Target: a mean nearest-neighbour distance of 2.695 Å for CuAgHgI4 (P222), within 0.001 Å. Setting: biaxial strain in the (001) plane. Method: PBE in VASP. Calculations are available only at -2, -1, 0, +1 and +2 %.

Run one uses +2 % and gives 2.712 Å. So far the value is too high. The next setting is +1 %, chosen because stretching a crystal usually moves its atoms apart. It gives 2.708 Å. A straight line through the last two points meets the target near −2.3 %. We take −2 %, the nearest setting, which gives 2.695 Å. The target is reached within the tolerance. In total, three runs were made.